Finding the biaxial strain in the (001) plane at which FeCu2SiTe4 (Fmm2) reaches the wanted band gap

At which biaxial strain in the (001) plane does the band gap of FeCu2SiTe4 (Fmm2) come to 0.30 eV, within 0.01 eV? We answer this with PBE+U calculations in VASP 6.6.1. The structures used here had been relaxed with PBEsol. Calculations can be run at -1.6, -0.8, 0, +0.8 and +1.6 % and at no other settings.

Starting at 0 % gives 0.35 eV. The value is too high. With one run the direction is unknown, so we try -1.6 %, which gives 0.30 eV. The target, 0.30 eV, is met within tolerance. Search complete.